It was to be determined which of 12 crystals that contain cadmium has a mean nearest-neighbour distance of 2.4049 Å within 0.0300 Å. Candidates were calculated one after the other using SIESTA at the LDA level.

Known values of the mean atomic mass for the candidates are listed as follows.

| candidate | structure | mean atomic mass (u) |
|---|---|---|
| CdNiPt2 | C2/m | 140.32 |
| Zn3CdS4 | P3m1 | 54.60 |
| Li2CdPb | Heusler | 83.37 |
| Cd4S3O | Pm-3m | 70.23 |
| Li2CdGe | Heusler | 49.73 |
| CdSn2As2 | R-3m | 99.93 |
| ZnCd2HgS4 | Pc | 77.38 |
| Sc2Cd3O6 | R3m | 47.56 |
| KNbCdWO6 | F-43m | 52.42 |
| ZnCd3Se2S2 | Cm | 78.08 |
| ZnCdGeO4 | Imma | 44.92 |
| Cd2SiGeO6 | R3 | 42.15 |

Earlier results for crystals that contain cadmium show that those with a higher mean atomic mass mostly have a larger mean nearest-neighbour distance. This is used to guide the choice of candidates. For KNbCdWO6, calculated first, the result was 2.1042 Å. A result below the target was obtained, so ZnCd3Se2S2 was selected, having a higher mean atomic mass of 78.08 u. The calculation gave 2.4441 Å. A linear estimate from the last two results indicated a mean atomic mass of about 75.12 u. The nearest remaining candidate, ZnCd2HgS4 (77.38 u), yielded 2.4071 Å. This crystal is therefore the one that was sought, and the search is ended.